Band gap target across crystals of space group Amm2 that contain oxygen

Goal: among 9 crystals of space group Amm2 that contain oxygen, find one with a band gap of 3.219 eV, within 0.100 eV. Band gap is calculated one candidate at a time with WC in SIESTA. Structures were relaxed beforehand with PBEsol. The table lists the known mean atomic mass of each candidate.

| candidate | mean atomic mass (u) |
|---|---|
| Ba2SrTi3O9 | 43 |
| BaTiO3 | 47 |
| Sr2ScNbO6 | 41 |
| BaSrZr2O6 | 50 |
| Ba2ScNbO6 | 51 |
| RuWO5 | 52 |
| V6O7F5 | 28 |
| BaSrHf2O6 | 68 |
| BaZr2PbO6 | 62 |

For crystals of space group Amm2 that contain oxygen, a higher mean atomic mass has mostly gone with a larger band gap in earlier results. That trend steers the selection.

1. First candidate: RuWO5. Band gap: 0.000 eV.
2. This lies below the target. A crystal with a higher mean atomic mass is tried next: BaSrHf2O6, at 68 u. The result is 3.551 eV.
3. Result too high. Next candidate BaZr2PbO6, mean atomic mass 62 u, lower than before. Result 3.245 eV.

The result is close enough to 3.219 eV, so this crystal is the one. Search finished.